Using PBEsol+DMFT in w2dynamics, we determine at which pressure the quasiparticle mass enhancement of VO2 (P4_2/mnm) comes to 1.977, within 0.007. The crystal structures were relaxed beforehand with r2SCAN, a different method from the one used for the values here. DMFT describes the paramagnet at 600 K. The runs were limited to 0, 2.5, 5 and 10 GPa, and any answer has to be chosen from among these settings.

At 0 GPa, the starting point, the result is 2.025. The search began at one boundary of the settings, where the value proved too high. Moving to the only side left, it tries 2.5 GPa and finds 1.995. From the last two runs, a linear estimate places the target at roughly 4.0 GPa. The next run is at 5 GPa, the closest available setting, and yields 1.958. Between 2.5 GPa and 5 GPa, two adjacent settings, the computed value passes 1.977, but neither result is within the tolerance. 2.5 GPa is the closer one, with 1.995. Interpolating linearly, the target would be reached at about 3.7 GPa.